We run the unnamed code with r2SCAN at several values of the pressure until the lattice parameter a of Ti2SnPbO6 (P4/mmm) lies within 0.002 Å of 3.896 Å. We restrict the calculations to the settings 0, 1.5, 3, 4.5 and 6 GPa, since the setup admits no others.

The first run, at 0 GPa, gives 3.925 Å.

So far the value is too high. We know that pressure usually shortens the lattice parameters. The next run therefore uses 3 GPa and returns 3.906 Å.

A straight line through the two latest runs points to about 4.6 GPa. The closest available setting, 4.5 GPa, returns 3.896 Å.

With this result inside the tolerance around the target of 3.896 Å, the search concludes after three runs.